This entry searches 9 crystals that contain nitrogen for a band gap of 5.76 eV. A deviation of 0.10 eV is accepted. Each candidate is calculated in turn with PBE+D3 in CP2K.

Each candidate has a mean nearest-neighbour distance from earlier calculations. These values are collected in the table.

| candidate | structure | mean nearest-neighbour distance (Å) |
|---|---|---|
| Ga2InN3 | Imm2 | 2.00 |
| Ga4InN5 | I-4m2 | 1.99 |
| In2B3N5 | Imm2 | 1.70 |
| GaIn3As3N | Pmm2 | 2.44 |
| GaAl3N4 | Cm | 1.90 |
| Ca2N | R-3m | 2.43 |
| Al2InP2N | I-4m2 | 2.21 |
| ZnSiN2 | P3m1 | 1.79 |
| AlNO4 | I-4 | 1.45 |

Earlier results for crystals that contain nitrogen show a trend. Those with a larger mean nearest-neighbour distance mostly have a smaller band gap. This guides the choice of candidate. The calculation for GaIn3As3N comes first. Its band gap is 0.00 eV. The target is higher. Hence AlNO4 is tried, whose mean nearest-neighbour distance is smaller at 1.45 Å. Its value is 5.69 eV. This result meets the target of 5.76 eV. The search ends with this crystal.